**Finding the share of Os replaced by Ru that gives Al2Os (I4/mmm) its wanted bulk modulus**

Calculations with PBEsol in VASP tell us at which share of Os replaced by Ru the bulk modulus of Al2Os (I4/mmm) equals 196.21 GPa within 1.00 GPa. Only the settings 0, 25, 50, 75 and 100 % are available for a run, and the search stays within them.

We start at 75 % and obtain 185.31 GPa. We need a second point, because the value is too low and one run does not show the way. At 100 % we get 179.48 GPa. From a straight line through the last two points, the target lies at about 28 %. The nearest setting, 25 %, gives 196.51 GPa. With this value inside the tolerance, no further run is needed.